Picking a crystal from the crystals of space group P2_1/c by its volume per atom

Question for this entry: which of the 12 crystals of space group P2_1/c reaches a volume per atom of 32.45 Å³ (within 0.90 Å³)? Each candidate gets its own r2SCAN+D3(BJ) calculation in VASP. The mean atomic mass is already known for every candidate and is listed below.

```
candidate  mean atomic mass (u)
H2C3S2                    14.60
SiS2                      30.74
TeH3C4                    22.33
InI3                     123.88
Se3Cl2                    61.56
AuCl3                     75.83
H3C4S                     10.39
Te3Cl2                    90.74
H3CBr                     18.99
GeBr4                     78.45
S3Cl2                     33.42
SnBr4                     87.67
```

Previous results for crystals of space group P2_1/c link a higher mean atomic mass with a larger volume per atom in most cases, and I choose the next candidate with that in mind.

First run: InI3, with a volume per atom of 44.04 Å³. Too high. I moved to AuCl3, whose mean atomic mass is lower (75.83 u), and got 25.92 Å³. Linear estimate: mean atomic mass about 93.15 u. Nearest remaining: Te3Cl2, 90.74 u. Result: 30.97 Å³. The search turns up nothing further. What I have so far, together with the rule behind the search, places the wanted mean atomic mass between 90.74 u and 123.88 u. I have no untried candidate in that range. My closest result remains 30.97 Å³, for Te3Cl2.